The aim here is to find the biaxial strain in the (11-20) plane at which MoN (NiAs type) attains a volume per atom of 9.986 Å³, to within 0.010 Å³. The answer comes from calculations with PBE, run in VASP. Within this study, a crystal can be computed at -2.25, -1.5, -0.75 and 0 % only.

A first calculation at 0 % yields 10.080 Å³. It is well established that stretching a crystal usually gives it more volume. As the current result was too high, the setting −1.5 % was the sensible next choice, and it returned 9.895 Å³. On a linear estimate from the last two runs, the target lies near −0.76 %. The nearest setting on offer is −0.75 %, with a result of 9.987 Å³. The value is acceptably close to 9.986 Å³, and no further runs are required.